Candidates are drawn from 13 crystals of space group I4/mmm that contain nitrogen, and for each in turn the density is calculated with PET-OMat-S in UPET. The aim is a value of 5.57 g/cm³, within 0.30 g/cm³.

The known mean atomic masses of the candidates are as follows.

```
candidate	mean atomic mass (u)
Sc4AlN5	27.7
Ti5C2N3	30.5
Hf2CrN3	75.2
Hf2VN3	75.0
CrN	33.0
Hf2Nb2AlN5	64.0
LiCu2N2	32.4
Y2InN3	55.8
ZrTi2N3	38.2
YIn4N5	61.8
Li2CN2	10.8
Zr2TaN3	67.6
Zr3Ti2N5	43.9
```

Earlier results for crystals of space group I4/mmm that contain nitrogen show that those with a higher mean atomic mass mostly have a higher density. This guides the choice of candidate.

1. ZrTi2N3 is taken first. Its density is 5.97 g/cm³.
2. The value lies above the target, so CrN, whose mean atomic mass of 33.0 u is lower, is calculated next, giving 6.23 g/cm³.
3. CrN does not follow the expected tendency: its result moves away from the target, so factors other than the mean atomic mass play a part. With the result above the target, Sc4AlN5 follows, having a mean atomic mass of 27.7 u, which is lower. Its result is 4.17 g/cm³.
4. Drawing a straight line through the two latest results gives a mean atomic mass of roughly 31.3 u. Ti5C2N3, with 30.5 u, is nearest among those remaining and returns 5.16 g/cm³.
5. The value lies below the target, so LiCu2N2, whose mean atomic mass of 32.4 u is higher, is calculated next, giving 5.59 g/cm³.

As the value meets the target of 5.57 g/cm³ within the tolerance, the search ends with this crystal.